The question for ZrS2 (CdI2 type) is this: at which biaxial strain in the (0001) plane does its band gap come to 0.66 eV, within 0.01 eV? Calculations with PBE+D3(BJ) in GPAW 26.7.0 will tell us. The only settings at which we can run the calculation are 0, +0.5, +1 and +1.5 %.

Our first run is made at 0 % and returns 0.63 eV. A value that is too low at an end of the range tells us which way to go, since settings exist on one side only. The next step is +0.5 %, and this run gives 0.66 eV. That falls within the tolerance, so no further runs are needed, and the search is complete after two runs.